# Searching among point defects in crystals that contain silicon for a target substitution energy

The task is to find, among 17 point defects in crystals that contain silicon, one whose substitution energy is 2.3 eV to within 0.1 eV. Each candidate is calculated in turn with PET-MAD-S 1.6 in UPET.

The table below lists the change in volume per atom of each candidate, taken from earlier calculations.

| candidate | crystal structure | defect | change in volume (%) |
|---|---|---|---|
| SiGeO4 | Cmmm | B-doped, cell of 48 atoms | 1.194 |
| NiSi | P2_13 | Al-doped, cell of 32 atoms | 0.486 |
| Hf5Si3 | P6_3/mcm | Ga-doped, cell of 32 atoms | 0.454 |
| Y5Si3 | P6_3/mcm | As-doped, cell of 32 atoms | -0.360 |
| W2MoSi6 | C2/m | As-doped, cell of 27 atoms | 0.865 |
| Si3Sn2 | R-3m | P-doped, cell of 30 atoms | -2.067 |
| BaPtSi3 | I4mm | Sr-doped, cell of 25 atoms | -1.164 |
| YNi2Si2 | I4/mmm | Sb-doped, cell of 25 atoms | 2.991 |
| Si5SnC6 | R3 | P-doped, cell of 48 atoms | 2.213 |
| SiGe6 | C2/m | Ga-doped, cell of 28 atoms | -0.088 |
| SiGeSn2O8 | Imm2 | Al-doped, cell of 48 atoms | -1.516 |
| Li2CdSiGe2 | R3m | Pb-doped, cell of 24 atoms | 6.160 |
| Si7C | P-43m | Li-doped, cell of 32 atoms | -0.872 |
| NiSi2 | fluorite | As-doped, cell of 24 atoms | 2.102 |
| Si3Ge4 | R3m | Ga-doped, cell of 42 atoms | 0.115 |
| BaAlSi | P-6m2 | Ca-doped, cell of 24 atoms | -2.072 |
| Si7Sn | Amm2 | Bi-doped, cell of 32 atoms | 0.451 |

The search is guided by a trend seen in earlier results for point defects in crystals that contain silicon, where a larger change in volume per atom mostly goes with a higher substitution energy.

The search starts at Al-doped NiSi, and the substitution energy we obtain is -1.0 eV.

To bring the result up, we pick a crystal with a larger change in volume per atom, namely Pb-doped Li2CdSiGe2 at 6.160 %. The calculation gives 2.2 eV.

This result agrees with 2.3 eV within the tolerance, and the search ends with this crystal after two runs.